The question is at which biaxial strain in the (001) plane the orbital moment of the most magnetic element of CoPt7 (Fm-3m) reaches 0.015 μB, within 0.001 μB. This can be answered with calculations using PBEsol in the unnamed plane-wave code. Of all the settings one might want, only -2, -1, 0, +1 and +2 % can actually be computed.

Starting at 0 %, the calculation gives 0.020 μB.

That is too high, and from one run alone it is not clear which way to go, so a second run is made at -1 %. It gives 0.015 μB. That falls within the tolerance around the target, which ends the search.